**Step by step: setting the lattice parameter a of TlPbI2Br (Pmmm) with the pressure**

For TlPbI2Br (Pmmm), we want to find the pressure at which the lattice parameter a comes to 4.33 Å, within 0.01 Å. We answer this with calculations using r2SCAN in GPAW. Before we look for an answer, keep in mind that calculations can only be run at a fixed set of settings, namely 0, 0.5, 1, 1.5 and 2 GPa.

The first run, at 0 GPa, gives 4.41 Å. At this point the result is too high. Here a basic fact helps us: pressure usually shortens the lattice parameters. Following it, we choose 0.5 GPa for the next run and obtain 4.34 Å. Because this is within the tolerance, the search is finished after two runs.